TiTaW6 (Pmmm): adjusting the biaxial strain in the (001) plane to reach a set density

Using UPET and PET-MAD-S 1.6, we search for the biaxial strain in the (001) plane at which TiTaW6 (Pmmm) reaches a density of 16.90 g/cm³ within 0.02 g/cm³. Calculations are available only at the following settings: -0.8, 0, +0.8 and +1.6 %.

Starting at -0.8 %, the calculation yields 17.18 g/cm³. The value so far is too high. Because stretching a crystal usually lowers its density, the next setting should lie on the side this indicates, so we try +0.8 %. It gives 16.90 g/cm³. This is within the tolerance, so the search ends.